The aim of this search is the biaxial strain in the (001) plane that brings the band gap of AlGa2As3 (Imm2) to 0.851 eV within 0.010 eV. All runs use PBE+D3(BJ) in CP2K. I have set up calculations at -1.6, -0.8, 0, +0.8 and +1.6 % only. Settings between these values are not possible.

I started at +0.8 %, which gives 0.742 eV.

The value is too low so far. With only one point the direction is unknown, so next I calculated at +1.6 % and got 0.627 eV.

Fitting a line to the last two runs puts the target at about +0.04 %, so I went to 0 % as the nearest setting. It gives 0.854 eV.

With that, the target of 0.851 eV is met within the tolerance, after three runs in total.